**Finding a chosen minimum optical phonon frequency among crystals of space group P3m1**

Goal: among 10 crystals of space group P3m1, find one with a minimum optical phonon frequency of 66.2 cm⁻¹ (tolerance 3.0 cm⁻¹). Each candidate is calculated separately in UPET at the PET-OMAD-S level.

Already available for all candidates is the mean atomic mass:

| candidate | mean atomic mass (u) |
|---|---|
| ZrTaWC3 | 82.01 |
| TiNb3Si2C6 | 37.90 |
| AlGa3PN3 | 38.64 |
| TaW2MoN4 | 87.58 |
| ZnBeHgTe3 | 109.63 |
| Zr3Hf2VN6 | 63.80 |
| B2PN | 16.65 |
| TaNbN | 95.95 |
| In3SbAs2 | 102.68 |
| MgHgTe2 | 120.02 |

Choice of candidate uses a trend from earlier results: among crystals of space group P3m1, those with a higher mean atomic mass mostly have a lower minimum optical phonon frequency.

Starting with B2PN, the minimum optical phonon frequency comes out at 266.5 cm⁻¹.

The result is above target. Next comes MgHgTe2, whose mean atomic mass is higher at 120.02 u, and it gives 20.9 cm⁻¹.

The last two results, joined by a straight line, point to a mean atomic mass of about 100.95 u. Taking In3SbAs2, at 102.68 u, gives 31.6 cm⁻¹.

Linear estimate: target at a mean atomic mass near 46.61 u. Of the remaining candidates, AlGa3PN3 at 38.64 u comes closest. Result: 81.6 cm⁻¹.

By a straight-line estimate the target lies at a mean atomic mass of about 58.36 u. Next is Zr3Hf2VN6 (63.80 u), the closest left: 68.0 cm⁻¹.

Close enough to 66.2 cm⁻¹, so this crystal is the answer. Stopped after five runs.